Search over thickness of a film with (0001) faces for Y2O3 (R-3c). Target mean nearest-neighbour distance: 2.1643 Å within 0.0020 Å. Each run is a PBE calculation in Quantum ESPRESSO. Calculations can be done for 7.6, 10.1, 12.7 and 15.2 Å and for no other settings.

Run 1, at 15.2 Å: 2.1983 Å. Run one was at an extreme setting. The value was above the target. Only one direction is left to search. 10.1 Å was tried next. Result: 2.1748 Å. The last step went the right way but not far enough. The next run is at 7.6 Å. It gives 2.1642 Å. The target was 2.1643 Å. This result is within the tolerance. No further runs are needed.